**ZrTiO4 (Cmmm): solving for the biaxial strain in the (001) plane that yields a given density**

This search looks for the biaxial strain in the (001) plane that brings the density of ZrTiO4 (Cmmm) to 4.81 g/cm³ within 0.01 g/cm³, using VASP with PBEsol. The settings available for a run are -0.5, 0, +0.5 and +1 %, and nothing in between.

Our first setting is 0 %, which gives 4.87 g/cm³.

So far the value is too high, and stretching a crystal usually lowers its density. That points to +1 % as the next setting, and it gives 4.81 g/cm³. That is close enough to 4.81 g/cm³, and the search ends after two runs.